Calculations with PET-OMAD-S, carried out in UPET for one candidate after another, are used to find which of 10 crystals of space group P3m1 has a heat capacity at 300 K of 19.3 J/(K·mol of atoms) within 0.1 J/(K·mol of atoms).

For every candidate the mean atomic mass is known in advance. The values are given below.

| candidate | mean atomic mass (u) |
|---|---|
| AlInSbP | 73.6 |
| Si3Sn | 50.7 |
| AlIn2Sb3 | 103.7 |
| YScInN3 | 48.5 |
| InBPN | 42.7 |
| Al3As2P | 43.6 |
| Si7C | 26.1 |
| YScGaN3 | 40.9 |
| YScAlN3 | 33.8 |
| MgCdS2 | 50.2 |

In the search that follows, one guide is the trend seen earlier for crystals of space group P3m1: where the mean atomic mass is higher, the heat capacity at 300 K is mostly higher as well. The first candidate is AlIn2Sb3, whose heat capacity at 300 K comes out at 23.9 J/(K·mol of atoms). Above the target as it is, this result calls for a crystal with a lower mean atomic mass. The choice falls on MgCdS2, with 50.2 u, which gives 22.7 J/(K·mol of atoms). Being too high, the value points to a lower mean atomic mass. Accordingly, Si7C (26.1 u) is calculated next, giving 19.3 J/(K·mol of atoms). Here the target of 19.3 J/(K·mol of atoms) is met, and the crystal in question has been found after three runs.